Goal: among 10 crystals of three elements, find one with a maximum zone-centre phonon frequency without LO shift of 540.75 cm⁻¹, within 20.00 cm⁻¹. Maximum zone-centre phonon frequency without LO shift is calculated one candidate at a time with PBE in the unnamed plane-wave code.

Mean nearest-neighbour distance of the candidates, from earlier calculations:

```json
[
  {"candidate": "ScNbB2 (Pmn2_1)", "mean nearest-neighbour distance (Å)": 2.15},
  {"candidate": "SiPbC2 (P3m1)", "mean nearest-neighbour distance (Å)": 1.99},
  {"candidate": "MnAg2Sn (Heusler)", "mean nearest-neighbour distance (Å)": 2.90},
  {"candidate": "Si2SnC (Pmm2)", "mean nearest-neighbour distance (Å)": 2.11},
  {"candidate": "BiPO4 (I4_1/amd)", "mean nearest-neighbour distance (Å)": 1.71},
  {"candidate": "Zr3TiN2 (Amm2)", "mean nearest-neighbour distance (Å)": 2.19},
  {"candidate": "Si4Ge5Sn (I-4m2)", "mean nearest-neighbour distance (Å)": 2.46},
  {"candidate": "In3BN4 (Cmc2_1)", "mean nearest-neighbour distance (Å)": 1.87},
  {"candidate": "TaVC2 (P4/mmm)", "mean nearest-neighbour distance (Å)": 2.17},
  {"candidate": "ZnNi3O4 (Pm-3n)", "mean nearest-neighbour distance (Å)": 1.95}
]
```

The choice follows a trend seen before in crystals of three elements. A larger mean nearest-neighbour distance there mostly means a lower maximum zone-centre phonon frequency without LO shift.

Si2SnC is run first and gives 717.39 cm⁻¹.

This is too high, so a crystal with a larger mean nearest-neighbour distance comes next: Zr3TiN2, whose mean nearest-neighbour distance is 2.19 Å. It gives 540.41 cm⁻¹.

This crystal is the one the search was looking for.